I look for the share of Zr replaced by Ti that gives Zr2N2O (I4/mmm) a band gap of 0.606 eV, within 0.030 eV. Method: AM05, run in VASP. Structural relaxation was done separately, with r2SCAN. Only 0, 25, 50, 75 and 100 % can be computed, so I stay with those.

The first run, at 100 %, gives 0.538 eV. I started at one end of the available settings and the value was too low. Every remaining setting lies on one side. With 75 % the value is 0.608 eV. This result is within the tolerance, so no further runs are needed.